Finding a crystal of chosen maximum zone-centre phonon frequency without LO shift among crystals that contain copper

Among 11 crystals that contain copper, the task is to find a crystal whose maximum zone-centre phonon frequency without LO shift is 312.07 cm⁻¹ to within 6.00 cm⁻¹. The maximum zone-centre phonon frequency without LO shift is calculated with PBE, in GPAW 26.7.0, candidate by candidate. Earlier calculations give the following mean nearest-neighbour distance for each candidate.

\begin{tabular}{lr}
\hline
candidate & mean nearest-neighbour distance (Å) \\
\hline
CuIr (P4/mmm) & 2.668 \\
NaCuBr2 (P4/mmm) & 2.837 \\
Al2CoCu (Heusler) & 2.531 \\
Al6Cu2Ru (P-3m1) & 2.508 \\
Al2CuAgO4 (P-6m2) & 1.944 \\
CuInS2 (P3m1) & 2.377 \\
NaCuCl2 (P4/mmm) & 2.680 \\
Al6CuPt2 (P-3m1) & 2.546 \\
CuSnPF (P4/mmm) & 2.266 \\
Ga2Cu (P4/mmm) & 2.569 \\
AlNiCu (half-Heusler) & 2.418 \\
\hline
\end{tabular}

For crystals that contain copper, earlier data link a larger mean nearest-neighbour distance to a lower maximum zone-centre phonon frequency without LO shift in most cases, and this steers the selection.

The first candidate is Al6Cu2Ru, with a maximum zone-centre phonon frequency without LO shift of 294.24 cm⁻¹.

The result falls short, so a smaller mean nearest-neighbour distance is tried: CuInS2, at 2.377 Å, gives 313.19 cm⁻¹.

The search ends with this crystal, which meets the target after two runs.